### Matching a required longitudinal speed of sound within crystals that contain sulfur

This entry searches 16 crystals that contain sulfur for a longitudinal speed of sound of 3.893 km/s within 0.100 km/s, calculating one candidate at a time by SevenNet-0 in SevenNet. From earlier calculations, the candidates have the volumes per atom shown here.

| candidate | structure | volume per atom (Å³) |
|---|---|---|
| MgZn6CdS8 | P-42m | 21.30 |
| Zn3HgSe2S2 | P3m1 | 23.60 |
| NdHS | P4/nmm | 17.37 |
| Nb2S5 | I4/mmm | 34.49 |
| Lu2VAsS8 | I-4m2 | 24.03 |
| K2In2TeSO2 | Pmm2 | 27.53 |
| ZrSn3TeS7 | R3m | 25.21 |
| SmS | rock salt | 22.77 |
| Mg3CdTe2S2 | Cmm2 | 28.79 |
| ScAlGaInS6 | Cm | 20.64 |
| Li4Mg2Sn2SeS7 | P1 | 23.32 |
| Mg2GaAgS4 | I-42m | 22.70 |
| SrSnSO2 | P4/mmm | 17.35 |
| ZnCd3S4 | P-43m | 24.65 |
| Al2TeSeS | Cc | 28.27 |
| PbS | rock salt | 27.14 |

Among crystals that contain sulfur, a larger volume per atom has mostly gone with a lower longitudinal speed of sound in earlier results. I let this guide which candidate to try.

For K2In2TeSO2, the first candidate, the result is 3.207 km/s. The result stays under the target, so the next candidate should have a smaller volume per atom. For Lu2VAsS8, with 24.03 Å³, I get 3.611 km/s. A straight line through the last two results puts the target at a volume per atom of about 21.59 Å³. Of the candidates left, MgZn6CdS8 comes nearest with 21.30 Å³, and it gives 5.165 km/s. On a straight line through the last two results the target lies at a volume per atom of about 23.53 Å³, so I go to Zn3HgSe2S2, which comes nearest among the rest at 23.60 Å³. It yields 3.886 km/s. So this is the crystal the search was meant to find.